Among 12 films with (11-20) faces, we seek one whose electron affinity is 3.96 eV, to within 0.05 eV. Runs in GPAW 26.7.0 with RPBE give the electron affinity candidate by candidate. A prior relaxation with PBEsol supplies the structures used here. Earlier calculations give the band gap of each candidate:

| candidate | crystal structure | film | band gap (eV) |
|---|---|---|---|
| Al2Ga4SbAsP4(11-20) | – | 8 Å, As at the surface | 1.04 |
| Al5Ga3In2N10(11-20) | – | 8 Å, In at the surface | 1.43 |
| GaBP2(11-20) | P3m1 | 7.0 Å | 1.03 |
| GaInSbP(11-20) | R3m | 8.4 Å | 0.94 |
| B2SbAs(11-20) | R3m | 3.5 Å | 1.13 |
| Al5Ga3B2N10(11-20) | – | 8 Å, B at the surface | 2.27 |
| AlN(11-20) | P6_3/mmc | 6.6 Å | 2.13 |
| In2SbAs(11-20) | P3m1 | 4.4 Å | 1.58 |
| AlAs(11-20) | wurtzite | 4.0 Å | 2.07 |
| AlGa2SbP2(11-20) | – | 8 Å, Sb at the surface | 0.95 |
| AlGa2AsP2(11-20) | P3m1 | 9.8 Å | 0.93 |
| Zn3Te2Se(11-20) | P3m1 | 6.3 Å | 1.81 |

For films with (11-20) faces, earlier results link a larger band gap to a smaller electron affinity in most cases. The search uses this to pick candidates. For AlN(11-20), the first candidate, the calculation gives 2.64 eV. The result falls short of the target. We move to a smaller band gap and pick AlGa2AsP2(11-20) (0.93 eV), which gives 4.22 eV. The linear estimate from the last two results is a band gap of about 1.13 eV. The nearest remaining candidate is B2SbAs(11-20), at 1.13 eV, which gives 3.71 eV. From a straight line through the last two points, the target falls at a band gap of about 1.03 eV. We take GaBP2(11-20) (1.03 eV), the nearest one left, and get 3.96 eV. This is the crystal sought. The search takes four runs in all.